## Search for the uniaxial strain along x that gives TlBiS2 (R-3m) the wanted volume per atom

Calculations with PBEsol (unnamed code) were used to establish which uniaxial strain along x brings the volume per atom of TlBiS2 (R-3m) to 25.99 Å³, with a tolerance of 0.04 Å³. At -3, -2.4, -1.8, -1.2, -0.6 and 0 %, and at no other setting, runs could be performed.

The first run, at 0 %, gives 26.13 Å³.

So far the result is too high, and stretching a crystal usually gives it more volume. The search therefore moves to −1.2 %, where the value is 25.82 Å³.

A linear estimate from the last two points puts the target near −0.54 %, so the next run is at −0.6 %, the closest available setting. It yields 25.98 Å³.

Since this is within the tolerance, no further runs are needed, and the search is complete after three runs.